### Searching crystals of the WC type for a wanted Young's modulus

The task is to find which of 12 crystals of the WC type has a Young's modulus of 92 GPa, within 20 GPa. For this, the Young's modulus of one candidate after another is calculated with PET-OMAD-S, using UPET.

The table below gives the mean nearest-neighbour distance for each candidate, as obtained in earlier calculations.

| candidate | mean nearest-neighbour distance (Å) |
|---|---|
| VSe | 2.48 |
| ZrSe | 2.72 |
| HfS | 2.58 |
| LiPd | 2.61 |
| TaP | 2.52 |
| NbP | 2.53 |
| NbN | 2.22 |
| LiIr | 2.64 |
| VN | 2.04 |
| TaN | 2.22 |
| WSi | 2.51 |
| YTe | 3.07 |

In earlier results for crystals of the WC type, crystals with a larger mean nearest-neighbour distance mostly showed a lower Young's modulus. Candidates are therefore picked with this trend in mind.

First, ZrSe is calculated, and a value of 192 GPa is found. The result lies above the target. For this reason YTe is taken next, as its mean nearest-neighbour distance is larger (3.07 Å). A value of 103 GPa is obtained. The target, 92 GPa, is met within the tolerance, so the search ends with this crystal after two runs.